The question is at which pressure the lattice parameter c of YSc2Al2N5 (R3m) reaches 38.171 Å, within 0.020 Å. We answer it with CHGNet 0.3.0 calculations in the chgnet package. In this protocol, the allowed settings are fixed to 0, 1.5, 3 and 6 GPa. Intermediate settings cannot be run.

At 0 GPa, the first calculation gives 38.356 Å. Known from physics: pressure usually shortens the lattice parameters. With the current value too high, the search moves to 3 GPa and obtains 38.174 Å. That is close enough to the target, and no further run is needed.